# Searching sodium-doped crystals for a wanted change in volume per atom

Among 10 sodium-doped crystals, we look for one that reaches a change in volume per atom of -1.3 %, within 0.1 %, calculating each candidate with PBEsol in the unnamed plane-wave code. The following table collects the distance to the site's neighbours of the candidates, as earlier calculations give it.

```
candidate,crystal structure,defect,mean distance to neighbours (Å)
CaRuO3,P6_322,"Na-doped, cell of 30 atoms",2.40
Li7TaO6,R3,"Na-doped, cell of 28 atoms",2.19
SrSiO3,cubic perovskite,"Na-doped, cell of 40 atoms",2.57
AlN,wurtzite,"Na-doped, cell of 48 atoms",2.20
SnPb5Te4S2,Pm,"Na-doped, cell of 24 atoms",3.09
LiOsO3,R-3c,"Na-doped, cell of 40 atoms",2.12
MgAl2O4,Cmcm,"Na-doped, cell of 42 atoms",2.23
BaSi2,Pnma,"Na-doped, cell of 24 atoms",2.99
CaPbH4,Pmn2_1,"Na-doped, cell of 24 atoms",2.54
InGaZnO4,R3m,"Na-doped, cell of 49 atoms",2.37
```

Earlier results for sodium-doped crystals show that those with a larger distance to the site's neighbours mostly have a smaller change in volume per atom, and this guides the choice of the next candidate. For Na-doped BaSi2, the first candidate, the calculated change in volume per atom is 0.7 %. Too high, so we pick a crystal with a larger distance to the site's neighbours, namely Na-doped SnPb5Te4S2 at 3.09 Å. It yields -1.3 %. This crystal is therefore the one the search looks for.